The aim is to find, among 10 crystals of space group P4/mmm, one with a maximum zone-centre phonon frequency without LO shift of 771.67 cm⁻¹, within 20.00 cm⁻¹. We calculate the maximum zone-centre phonon frequency without LO shift for one candidate at a time with PBE in VASP 6.6.1.

From earlier calculations, the candidates have the following values of volume per atom:

| candidate | volume per atom (Å³) |
|---|---|
| ZrHfSn2O6 | 14.354 |
| YGa5Co | 17.444 |
| RhW | 14.932 |
| ZnSnSe2 | 21.809 |
| LiLaTi2O6 | 11.815 |
| CsAgF2 | 22.528 |
| Al2CuRh | 13.473 |
| CaPbF4 | 15.942 |
| Ga2Ag | 18.887 |
| La2AlCu | 26.003 |

For crystals of space group P4/mmm, earlier results point to a rule: a larger volume per atom usually means a lower maximum zone-centre phonon frequency without LO shift. That guides the choice of candidates.

We start with CsAgF2, which gives 257.17 cm⁻¹.

Since that is too low, we pick LiLaTi2O6, whose volume per atom is smaller at 11.815 Å³. Its result is 771.39 cm⁻¹.

This is the crystal the search was after, found after two runs.